### Which of the crystals that contain germanium has the wanted Young's modulus

We look for a crystal with a Young's modulus of 70.8 GPa, allowing 10.0 GPa. There are 12 candidates, all crystals that contain germanium. The calculations use PBE in the unnamed plane-wave code, one candidate at a time.

The volume per atom of every candidate is known from earlier calculations. Here they are.

```json
[
  {"candidate": "Si5GeN8 (Pm)", "volume per atom (Å³)": 10.96},
  {"candidate": "Cs4TiGeCl12 (R-3m)", "volume per atom (Å³)": 33.07},
  {"candidate": "Si3Ge3N8 (R-3m)", "volume per atom (Å³)": 9.33},
  {"candidate": "ZrSiGe2O8 (Pmmm)", "volume per atom (Å³)": 10.31},
  {"candidate": "SiGe2SnO8 (Pmmm)", "volume per atom (Å³)": 10.08},
  {"candidate": "Ge3Sn3N8 (R3)", "volume per atom (Å³)": 13.51},
  {"candidate": "SiGeO4 (P2_1/c)", "volume per atom (Å³)": 8.86},
  {"candidate": "Ge5Sn3 (P-43m)", "volume per atom (Å³)": 28.46},
  {"candidate": "Si4Ge4SnC (Imm2)", "volume per atom (Å³)": 20.64},
  {"candidate": "MgGeN2 (P3m1)", "volume per atom (Å³)": 12.33},
  {"candidate": "Si2GeN4 (P2_1/m)", "volume per atom (Å³)": 11.30},
  {"candidate": "Si7Ge (P-43m)", "volume per atom (Å³)": 20.81}
]
```

Among crystals that contain germanium, earlier results link volume per atom and Young's modulus. A larger volume per atom mostly means a lower Young's modulus. We pick candidates on that basis. We begin with Cs4TiGeCl12 and get 11.2 GPa. That is too low. So a crystal with a smaller volume per atom is next: Ge5Sn3, with 28.46 Å³. It gives 75.7 GPa. The result meets 70.8 GPa. This is the crystal we sought, found after two runs.